### Which of the point defects in crystals that contain nitrogen has the defect formation energy we need

Out of 11 point defects in crystals that contain nitrogen, we want the one with a defect formation energy of 8.356 eV within 0.400 eV. The defect formation energy comes from PET-OMat-S calculations in UPET 0.3.1, done candidate by candidate.

Before starting, it helps to have the outward shift of the neighbours of each candidate at hand. These values come from earlier calculations:

\begin{tabular}{lrrr}
\hline
candidate & crystal structure & defect & mean outward shift of neighbours (Å) \\
\hline
Al2GaIn3N6 & P3m1 & Ga-on-Al antisite (site 2 of 2), cell of 36 atoms & 0.06 \\
TaRuN & P4/nmm & Ta vacancy, cell of 23 atoms & 0.08 \\
Fe8CN & Fm-3m & N vacancy, cell of 39 atoms & -0.05 \\
Hf2Nb2PC2N & I4/mmm & N-on-P antisite, cell of 32 atoms & -0.17 \\
Si2GeN4 & P1 & N vacancy (site 8 of 16), cell of 27 atoms & -0.04 \\
Al5GaIn2N8 & P3m1 & N vacancy (site 7 of 8), cell of 47 atoms & 0.02 \\
VMoN2 & P6\_3/mmc & V-on-Mo antisite, cell of 32 atoms & -0.03 \\
Nb3CN2 & P-6m2 & C-on-N antisite, cell of 24 atoms & 0.00 \\
ScInN2 & Amm2 & Sc vacancy (site 2 of 3), cell of 23 atoms & 0.15 \\
Y4AlInN6 & P3m1 & Y vacancy (site 1 of 4), cell of 35 atoms & 0.18 \\
YAl6GaIn4N12 & P1 & Ga-on-In antisite (site 1 of 4), cell of 24 atoms & -0.15 \\
\hline
\end{tabular}

Among point defects in crystals that contain nitrogen, a larger outward shift of the neighbours mostly goes with a higher defect formation energy, according to earlier results. This tells us where to look first.

1. We start with the Ga-on-In antisite in YAl6GaIn4N12, which gives −0.932 eV.
2. Since we fell short, we look for a larger outward shift of the neighbours. The Sc vacancy in ScInN2, at 0.15 Å, gives 8.543 eV.

That is close enough to 8.356 eV, and this crystal is the one we were after.